Which of 10 films with (100) faces had an ionisation energy of 5.66 eV, within 0.10 eV? To find out, we calculated the ionisation energy of one candidate at a time, using r2SCAN in VASP. Earlier calculations had given us the band gap for each candidate. The table below lists them.

```
candidate       crystal structure    film  band gap (eV)
YSc4N5(100)                  C2/m  14.1 Å          0.572
Ta2ZnO6(100)             P4_2/mnm   7.1 Å          3.558
MgGa2SiN4(100)              I-42m   9.1 Å          0.361
CuAsS(100)                   Pnma   5.6 Å          0.495
Al2B3As5(100)                  C2  16.5 Å          1.104
Mg2Ge3O8(100)                C2/m   4.9 Å          3.864
K5Br2Cl3(100)                C2/m  13.3 Å          4.456
SiO2(100)                P4_12_12  10.1 Å          3.038
Cd2TeSe(100)               Pmn2_1   4.4 Å          2.594
Ga2Te5(100)                  I4/m  11.8 Å          1.192
```

We used a trend seen in earlier results for films with (100) faces: those with a larger band gap mostly had a higher ionisation energy. This guided which candidate we picked.

We began with CuAsS(100) and obtained an ionisation energy of 4.62 eV. We were below the target. Following the rule of thumb, we tried Ga2Te5(100), whose band gap of 1.192 eV is larger. The result was 5.64 eV. Its result fell within the tolerance of the target, and we ended the search after two runs.